**The biaxial strain in the (100) plane required for a chosen volume per atom in Li3Ni2SbO6 (C2/c)**

Our task is to locate the biaxial strain in the (100) plane that brings the volume per atom of Li3Ni2SbO6 (C2/c) to 9.738 Å³, within 0.020 Å³, by means of PBE calculations in VASP. The admissible settings for a run are -0.75, 0, +0.75 and +1.5 %. No other values can be treated.

The first run, at 0 %, gives 9.858 Å³. Because stretching a crystal usually gives it more volume, a result that is too high tells us on which side of the current setting to look. The next run uses -0.75 % and yields 9.751 Å³. This agrees with the target within the tolerance, and the search concludes.